### Locating the strain along [100] under uniaxial stress that yields a desired transverse strain for LaYAl2O6 (I-42m)

At which strain along [100] under uniaxial stress does the transverse strain of LaYAl2O6 (I-42m) reach −0.337 %, within 0.040 %? We answer this with PBEsol calculations in VASP. The accessible settings are restricted to -1.6, -0.8, +0.8 and +1.6 %.

Starting from −0.8 %, the calculation gives 0.181 %. +0.8 % is chosen next because the value is too high and a crystal that is stretched in one direction usually shrinks across it. This run gives −0.173 %. A straight line through the last two runs reaches the target at about +1.54 %. The nearest available setting, +1.6 %, gives −0.341 %. The result is close enough to the target of −0.337 %, so no further runs are needed.